Among 10 single layers, one with an electron affinity of 4.27 eV is sought. The tolerance is 0.04 eV. Calculations run one by one with VASP and LDA. These calculations start from structures relaxed with PBE+D3(BJ). The band gap of every candidate is known from earlier calculations. It is listed below.

| candidate | band gap (eV) |
|---|---|
| ZrSn2S6 | 0.823 |
| As2S3 | 1.894 |
| PtSnSe2S2 | 1.118 |
| GaInSeS | 1.200 |
| CdGeI4 | 1.841 |
| MgAl2H8 | 4.412 |
| CuTe2Cl | 0.860 |
| PtSnSe4 | 0.712 |
| Bi4Te5Se | 0.828 |
| As2Te3 | 0.624 |

Earlier results for single layers show a trend. Those with a larger band gap mostly have a smaller electron affinity. This guides the choice of candidate. For MgAl2H8, the first candidate, the electron affinity is 3.43 eV. The target is higher. Hence As2S3 is tried, whose band gap is smaller at 1.894 eV. Its value is 4.08 eV. The linear estimate from the last two results is a band gap of roughly 1.158 eV. PtSnSe2S2, with 1.118 eV, is the closest of those left, and its result is 5.01 eV. The last two results, joined by a straight line, suggest a band gap of about 1.735 eV. Among those left, CdGeI4 (1.841 eV) is closest, and it gives 4.27 eV. With 4.27 eV, CdGeI4 lies within the tolerance. The search is complete after four runs.